Matching a required Drude plasma energy within crystals of space group F-43m that contain tungsten

Among 11 crystals of space group F-43m that contain tungsten, one with a Drude plasma energy of 5.5 eV, within 0.2 eV, is sought. Calculations use PBEsol in the unnamed code, one candidate per run. Known volumes per atom of the candidates, from earlier calculations, are as follows.

```
candidate  volume per atom (Å³)
TaNbRuW                   15.84
NbNiWMo                   14.82
TiTaRuW                   15.28
TaAlWMo                   15.78
TaNb2W                    16.96
TaRuWMo                   15.42
AlNiWMo                   13.98
TaVRuW                    14.80
TiIrWMo                   14.97
TaNbW2                    16.46
TiNiWMo                   14.26
```

The choice of candidate follows a trend seen in earlier results for crystals of space group F-43m that contain tungsten. There, a larger volume per atom mostly comes with a higher Drude plasma energy. Candidate 1: NbNiWMo. Result: 4.9 eV. Since the value falls short of the target, TiTaRuW is chosen next for its larger volume per atom of 15.28 Å³. Result: 5.4 eV. This is the crystal sought, and the search ends.